The aim is to find which of 10 crystals of three elements has an energy of the first bright exciton of 4.185 eV, within 0.200 eV. The energy of the first bright exciton is calculated for one candidate at a time with G0W0+BSE in VASP 6.6.1. Structural relaxation preceded these calculations and was performed with PBEsol.

The candidates and their known mean atomic mass are listed below.

| candidate | structure | mean atomic mass (u) |
|---|---|---|
| NbCu3S4 | P-43m | 51.5 |
| TaCu3S4 | P-43m | 62.5 |
| NbTlF8 | Amm2 | 44.9 |
| KHS | Pmc2_1 | 24.1 |
| SiC2N4 | Pn-3m | 15.4 |
| ScNbF8 | Amm2 | 29.0 |
| ZrMo2O8 | C2/m | 37.4 |
| ZrW2O8 | C2/m | 53.4 |
| LiAlO2 | R-3m | 16.5 |
| Ca2MgO3 | Immm | 25.4 |

Among crystals of three elements, earlier calculations indicate that those with a higher mean atomic mass generally have a lower energy of the first bright exciton, and the selection was made on this basis.

For the first candidate, ScNbF8, the energy of the first bright exciton comes out as 7.259 eV. The result lies above the target, so TaCu3S4, whose mean atomic mass is higher at 62.5 u, is calculated next. It yields 3.166 eV. From the last two results, a linear estimate gives a mean atomic mass of roughly 54.2 u. The nearest remaining candidate, ZrW2O8, has 53.4 u and gives 4.305 eV. As the result lies within the tolerance, the search ended with this crystal.